Calculations with MS2 in GPAW were made for one candidate after another, to find among 11 single layers one with an electron affinity of 5.4 eV within 0.1 eV. The crystal structures had been relaxed beforehand with PBEsol.

Before the search, the band gap of each candidate was known from earlier calculations. The values were these.

```
candidate  band gap (eV)
MoS2                1.79
SnBr2               2.37
Bi2Se3              1.32
Hf3SnSe7S           0.44
MoSe2               1.57
MgO                 3.21
CrSiTe3             0.62
MoTe2               1.22
TiIN                0.16
HfVS4               0.00
ZrPtSe4             0.33
```

The choice of candidates followed earlier results for single layers, in which a larger band gap mostly came with a smaller electron affinity.

First, SnBr2 was calculated, giving 4.1 eV. The value lay below the target. MoTe2, with a smaller band gap of 1.22 eV, was calculated next and gave 3.8 eV. With MoTe2, the result went the wrong way despite the rule of thumb, which showed that the band gap alone did not settle the matter. The search was continued. A result that low called for a smaller band gap. The next candidate, HfVS4, with a band gap of 0.00 eV, gave 6.3 eV. A linear estimate through the last two results suggested a band gap near 0.44 eV. The nearest remaining candidate, Hf3SnSe7S at 0.44 eV, yielded 5.5 eV. This crystal met the tolerance, and the search stopped after four runs.